This problem asks for the strain along [100] under uniaxial stress that brings the uniaxial stress of Sr2HfTiO6 (P4/mmm) to −3.5 GPa, within 0.6 GPa. Each run is a CHGNet 0.3.0+D3(BJ) calculation in the chgnet package. Only the settings -3, -1.5, +1.5 and +3 % are available for the runs.

A first run is made at −3 %. It gives −6.4 GPa.

The result so far is too low, and since more stretching needs more tensile stress, the setting −1.5 % is the appropriate next step. It gives −3.1 GPa.

This result is acceptable within the tolerance, which ends the search.